Search over biaxial strain in the (0001) plane for a target mean nearest-neighbour distance in Eu2Al3Ga (R-3m)

This search looks for the biaxial strain in the (0001) plane that brings the mean nearest-neighbour distance of Eu2Al3Ga (R-3m) to 2.930 Å within 0.003 Å. All runs use PBEsol in VASP 6.6.1. The available settings were limited to -2.25, -1.5, -0.75 and 0 %.

A first run is made at 0 % and gives 2.950 Å. It is known that stretching a crystal usually moves its atoms apart. With the current value too high, this points to -0.75 %, and the result there is 2.932 Å. Here the target of 2.930 Å is met within the tolerance, after two runs in total.